Among 9 mercury-doped crystals that contain selenium, we look for a crystal whose maximum gap near the Fermi level equals 0.36 eV within 0.07 eV. Each candidate is calculated in turn with PBEsol in the unnamed plane-wave code. For each candidate, the change in volume per atom is known from earlier calculations and appears in the table below.

| candidate | crystal structure | defect | change in volume (%) |
|---|---|---|---|
| Na2H6SeSO10 | P1 | Hg-doped, cell of 40 atoms | 4.83 |
| ZnSe | zinc blende | Hg-doped, cell of 54 atoms | 0.98 |
| Mg2ZnSe2S | Cmc2_1 | Hg-doped, cell of 48 atoms | 1.11 |
| Zn2Cd2SeS3 | R3m | Hg-doped, cell of 48 atoms | 0.12 |
| Zn5Te4Se | R3m | Hg-doped, cell of 40 atoms | 1.14 |
| Mg3Zn3SeS5 | P3m1 | Hg-doped, cell of 36 atoms | 1.46 |
| Zn4SeS3 | R3m | Hg-doped, cell of 32 atoms | 1.77 |
| Zn4CdTe4Se | Imm2 | Hg-doped, cell of 50 atoms | 0.09 |
| CdSe | zinc blende | Hg-doped, cell of 32 atoms | 0.18 |

For mercury-doped crystals that contain selenium, earlier results link a larger change in volume per atom to a larger maximum gap near the Fermi level in most cases, which directs the search.

1. A first calculation for Hg-doped Mg3Zn3SeS5 gives 1.38 eV.
2. The value exceeds the target, and we choose Hg-doped Zn2Cd2SeS3, whose change in volume per atom is smaller at 0.12 %. It gives 0.39 eV.

With this result, the search finds the crystal that matches the target of 0.36 eV.